Our question is which of 11 crystals that contain lanthanum has a shear modulus equal to 54 GPa, within a tolerance of 2 GPa. We answer it by calculating one candidate at a time, with MACE-MPA-0 in MACE.

Before we begin, it is helpful to see the volume per atom of each candidate. The values in the table come from earlier calculations.

```
candidate	structure	volume per atom (Å³)
LaAl3Pd2	P6/mmm	19.0
LaLuO3	P6_3/mmc	16.2
LaCeTeO2	I4mm	21.7
La2YO2	I4/mmm	28.5
LaZrN2	R-3m	14.7
Ba2LaVCu2O8	P4/mmm	13.4
LaTiPb	P6_3/mmc	25.8
NaLaTi2O6	Pmm2	12.0
La2AlPt4Si2Ge	P4mm	19.2
Ca2LaIrO6	R-3	14.4
LaRu2BiO6	R3	12.7
```

Earlier results for crystals that contain lanthanum show that those with a larger volume per atom mostly have a lower shear modulus. We use this trend to guide our choice. We begin with LaZrN2. Its shear modulus comes out as 114 GPa. We are above the target, so we look for a larger volume per atom. The choice falls on La2YO2, with 28.5 Å³, which gives 19 GPa. A straight line through the last two results places the target at a volume per atom of about 23.4 Å³. Of the remaining candidates, LaCeTeO2 comes nearest, with 21.7 Å³, and it gives 40 GPa. If we draw a straight line through the last two results, we expect the target near a volume per atom of 17.2 Å³. The closest remaining crystal is LaLuO3 (16.2 Å³), which yields 54 GPa. Since the value lies within the tolerance, this is the crystal we set out to find. In total the search required four runs.